Calculations with r2SCAN+rVV10 in the unnamed code are used to determine the pressure at which AlB3N4 (R3m) attains a band gap of 0.707 eV, to within 0.010 eV. The geometries on which these values rest were obtained earlier by relaxation with rVV10. It should be kept in mind that the available settings are restricted to 0, 0.5, 1 and 1.5 GPa, and no calculation can be performed between or beyond them.

The first run, at 0 GPa, gives 0.644 eV.

Since the first run used a boundary setting and fell short of the target, there was no choice about the direction in which to proceed. The following run, with 0.5 GPa, gave 0.712 eV.

That is close enough to 0.707 eV, so no further run is needed.